The question here is which of 11 crystals of three elements has a formation energy of -3.238 eV/atom, within 0.100 eV/atom. The formation energy is calculated for one candidate at a time with PBEsol in VASP 6.6.1. For all candidates, the known mean atomic mass is given in the following table.

| candidate | structure | mean atomic mass (u) |
|---|---|---|
| NiIrAs | P4/nmm | 109 |
| ZnGeP2 | I-42d | 50 |
| TiTa3Si2 | Fmm2 | 108 |
| MnFeCo | Cmmm | 57 |
| TiNiSi | P-62m | 45 |
| GeSn3O8 | P2/m | 46 |
| Zr2SiN4 | Imma | 38 |
| La3TiO6 | P-62m | 56 |
| SnAsO4 | I-4m2 | 43 |
| ScNbO4 | P2_1 | 34 |
| GePbC | P-3m1 | 97 |

Within crystals of three elements, earlier results show that the formation energy is mostly higher where the mean atomic mass is higher. This tendency guides the selection. For NiIrAs, the first candidate, the formation energy comes out as -0.119 eV/atom. With the value too high, Zr2SiN4 follows, having a lower mean atomic mass of 38 u. It gives -1.246 eV/atom. To bring the value down, the next candidate is ScNbO4, whose mean atomic mass is lower at 34 u. The result is -3.186 eV/atom. Here the tolerance is met, and this crystal is the one that was looked for.